The target is a longitudinal speed of sound of 4.80 km/s ± 0.10 km/s. Among 13 crystals of space group Pmm2, candidates are calculated one by one using PET-MAD-S 1.6 (UPET 0.3.1). Earlier calculations give the mean nearest-neighbour distance of each candidate:

| candidate | mean nearest-neighbour distance (Å) |
|---|---|
| Ta2SiC | 2.3535 |
| WMoSiN | 2.2655 |
| ScCuSeS | 2.3786 |
| In2CuAg | 2.8169 |
| Ga4As3P | 2.4124 |
| Mg3CdSeS3 | 2.4815 |
| GaBAsP | 2.1477 |
| Al3Ga3AsP5 | 2.3724 |
| Si4Ge6SnPb | 2.4446 |
| AlGaInAsP2 | 2.4137 |
| Zn2PdRu | 2.6165 |
| MgCdHg2Se4 | 2.6239 |
| Si5Ge2Pb5 | 2.5913 |

Among crystals of space group Pmm2, previous calculations indicate that those with a larger mean nearest-neighbour distance mostly have a lower longitudinal speed of sound, which is used to select the next candidate.

For Si5Ge2Pb5, the first candidate, the calculated longitudinal speed of sound is 3.58 km/s. The value falls short of the target. Ga4As3P, whose mean nearest-neighbour distance is smaller at 2.4124 Å, is calculated next. It gives 4.94 km/s. The last two points, taken as linear, give a mean nearest-neighbour distance of about 2.4308 Å for the target. The nearest remaining candidate, Si4Ge6SnPb with 2.4446 Å, gives 4.79 km/s. The crystal therefore matches the target of 4.80 km/s within tolerance, after three runs.